## Finding the strain along [010] under uniaxial stress at which CoNi3Si8 (C2/m) reaches a target volume per atom

For CoNi3Si8 (C2/m), the aim is to find the strain along [010] under uniaxial stress at which the volume per atom comes to 12.868 Å³, within 0.004 Å³, using PBEsol calculations in Quantum ESPRESSO. Within this work, runs are possible at 0, +0.5, +1 and +1.5 % and at no other settings.

A first run is made at 0 % and gives 12.783 Å³. It is known that stretching a crystal usually gives it more volume. With the present value too low, the next run therefore uses +0.5 %, which yields 12.803 Å³. Since the last step did not go far enough, +1 % comes next, giving 12.843 Å³. According to a linear estimate from the last two runs, the target lies near +1.31 %. The closest available setting, +1.5 %, gives 12.868 Å³. This is within the tolerance, so the search ends here.